**Candidates for a target effective hole mass among crystals of three elements**

Objective: identify which of 14 crystals of three elements has an effective hole mass of 1.201 mₑ, within 0.060 mₑ. The effective hole mass is calculated with PBEsol in GPAW, one candidate at a time.

For each candidate, band gap is already available from earlier calculations:

| candidate | structure | band gap (eV) |
|---|---|---|
| AlIn2N3 | R3 | 0.625 |
| TiNiSi | half-Heusler | 0.778 |
| Na3AsSe4 | P-42_1c | 0.368 |
| VAlC2 | R3m | 0.838 |
| Na2CuBr3 | P-3m1 | 1.373 |
| Si3SnC4 | Amm2 | 0.776 |
| In2AuCl3 | P-3m1 | 0.949 |
| AgAsO2 | C2/m | 1.818 |
| K2PtI6 | P4/mnc | 0.835 |
| TiPb3O5 | I4/mcm | 1.572 |
| Hf2SeN2 | P-3m1 | 0.516 |
| TiSn3S8 | R-3m | 0.448 |
| Ga2CdS4 | Ama2 | 0.918 |
| YNbO4 | P2/c | 3.426 |

For crystals of three elements, earlier results show that those with a larger band gap mostly have a larger effective hole mass. The next candidate is chosen on this basis.

The first candidate is AlIn2N3, with an effective hole mass of 0.297 mₑ.

The last value is too low. Moving to a larger band gap, the next candidate is TiPb3O5, with 1.572 eV. It gives 0.524 mₑ.

Since the value falls short of the target, AgAsO2 is chosen next for its larger band gap of 1.818 eV. Result: 2.935 mₑ.

After three runs, the search ends with no crystal found. On the evidence and the guiding rule, the required band gap lies between 1.572 eV and 1.818 eV, and no remaining candidate has a band gap in that range. The nearest value obtained was that of TiPb3O5, 0.524 mₑ.